The task is to find the biaxial strain in the (0001) plane that brings the mean nearest-neighbour distance of MnZnSeS (P3m1) to 2.4493 Å, within 0.0010 Å, using MACE-MPA-0 in MACE 0.3.16. Before guessing, remember that the setting can only be -1.6, -0.8, 0, +0.8 and +1.6 %, because those are the runs we are able to do.

First we try 0 %, which gives 2.4398 Å. With the value too low, and given that stretching a crystal usually moves its atoms apart, the next setting to try is +0.8 %. It gives 2.4448 Å. If the change were linear, the target would be at about +1.52 %. Nearest to that is +1.6 %, and the run there gives 2.4491 Å. Close enough to 2.4493 Å, and the search ends after three runs.